The search for a specified density among crystals of space group Pm that contain silicon

Among 12 crystals of space group Pm that contain silicon, we seek one with a density of 10.8 g/cm³ (within 0.2 g/cm³). Candidates are calculated singly, with revPBE in SIESTA, until one meets this.

The mean atomic mass of each candidate is known already. The values are these:

| candidate | mean atomic mass (u) |
|---|---|
| Co3PtSi3Ge | 66.1 |
| Ni4Si3Ge | 49.0 |
| NiRu3Si4 | 59.3 |
| ZrSi4GeN8 | 27.7 |
| Co2Pt2Si3Ge | 83.1 |
| CoNi2PtSi4 | 60.5 |
| NiPdPt2Si4 | 83.5 |
| Co3NiSi3Ge | 49.0 |
| Pt4Si3Ge | 117.2 |
| Co3PdSi3Ge | 55.0 |
| NiIr3Si4 | 93.5 |
| Ni3PdSi3Ge | 54.9 |

The choice is guided by earlier results for crystals of space group Pm that contain silicon, in which those with a higher mean atomic mass mostly have a higher density as well.

Starting with Ni3PdSi3Ge, we obtain a density of 6.7 g/cm³. The result is below the target. We therefore move to a higher mean atomic mass and take NiIr3Si4 (93.5 u), which gives 10.9 g/cm³. This crystal is therefore the one we were looking for, and no further candidates need checking.